Here the question is which of 14 crystals of two elements reaches a mean nearest-neighbour distance of 2.43 Å, give or take 0.05 Å. The mean nearest-neighbour distance is computed for one candidate at a time, with revPBE in SIESTA. Each candidate is listed with its mean atomic mass, which is known beforehand.

| candidate | mean atomic mass (u) |
|---|---|
| BeSe (wurtzite) | 44.0 |
| BeTe (wurtzite) | 68.3 |
| TiFe (CsCl type) | 51.9 |
| CaHg (CsCl type) | 120.3 |
| Al2Ru (P4/mmm) | 51.7 |
| SiC (Imm2) | 20.0 |
| TiAg (P4/nmm) | 77.9 |
| AuPd3 (Cu3Au type) | 129.1 |
| In2O3 (R-3c) | 55.5 |
| HfN (rock salt) | 96.2 |
| CaBi3 (Cu3Au type) | 166.8 |
| CuIr (P4/mmm) | 127.9 |
| NiH (rock salt) | 29.9 |
| MoC (WC type) | 54.0 |

Among crystals of two elements, a higher mean atomic mass has mostly gone with a larger mean nearest-neighbour distance in earlier results. This guides which candidate to try next. We start with CaBi3, which gives 3.59 Å. The value is too high. BeTe, whose mean atomic mass is lower at 68.3 u, comes next and gives 2.45 Å. This matches the target of 2.43 Å within the tolerance, so this crystal is the one we were looking for, found after two runs.